My aim was to find a crystal among 14 crystals of three elements with a bulk modulus of 69 GPa, allowing a deviation of 7 GPa. Each candidate was calculated separately with SevenNet-0 in SevenNet.

The table below lists the volume per atom of each candidate, taken from earlier calculations.

```
candidate                  volume per atom (Å³)
In2SbP (P-4m2)                            31.32
Rb2Co3S4 (Fmmm)                           21.20
CeGeO4 (I4_1/a)                           12.42
Li4TiNb3 (Im-3m)                          14.86
SrHfO3 (cubic perovskite)                 14.20
Zn5Te4Se (R3m)                            28.35
CoRuSn8 (I-4c2)                           23.12
RuWO4 (I4_1md)                            11.50
TaZnO3 (cubic perovskite)                 12.78
In2BAs3 (P3m1)                            23.75
Hg5Te3Se2 (Cm)                            34.52
Sr4Bi2O (I4/mmm)                          32.20
WMoSi4 (Cmmm)                             13.67
Ga5AsP4 (I-4m2)                           21.34
```

I chose the next candidate based on earlier results for crystals of three elements, where a larger volume per atom usually comes with a lower bulk modulus.

I started with Li4TiNb3, which gave 79 GPa.

The value was too high. I therefore picked Ga5AsP4, with a larger volume per atom of 21.34 Å³, and got 70 GPa.

So this is the crystal I was searching for, and I stopped at this point.